The volume per atom at which the pressure of Rh (Pm-3m) equals 5 GPa, to within 2 GPa, is found by calculations in VASP 6.6.1 with LDA. The calculations are restricted to the settings 14.05, 14.661, 15.249, 15.882, 16.333, 16.493 and 17.104 Å³.

The first run, at 15.249 Å³, gives 1 GPa.

The last result is too low, and a smaller volume means a higher pressure. Accordingly, 14.05 Å³ is tried next. It yields 24 GPa.

The target lies between the results at 14.05 Å³ and 15.249 Å³, so the next run is at 14.661 Å³, between the two. It gives 11 GPa.

Result: no setting is within the tolerance. The target 5 GPa is bracketed by the neighbours 14.661 Å³ and 15.249 Å³, but both miss it. Closest: 15.249 Å³, with 1 GPa. Linear estimate for the target: about 15.01 Å³.